Objective: find the biaxial strain in the (111) plane at which the band gap of Si (diamond) reaches 1.74 eV, within 0.02 eV. Method: PBE0@PBE calculations in GPAW. The crystal structures were relaxed beforehand with a different method, PBE. Runs are available only at the following settings: 0, +1.5, +3 and +4.5 %.

Starting at 0 %, the calculation gives 1.78 eV. The extreme setting used first gave a value above the target, so the search continues on one side only, with +3 %. The result is 1.60 eV. The target lies between the results at 0 % and +3 %, so the next run is at +1.5 %, between the two. It gives 1.69 eV. The results for the adjacent settings 0 % and +1.5 % enclose 1.74 eV, yet each lies outside the tolerance. The closest result belongs to 0 % and amounts to 1.78 eV. Joining the two results by a straight line gives an estimate of about +0.7 % for the target.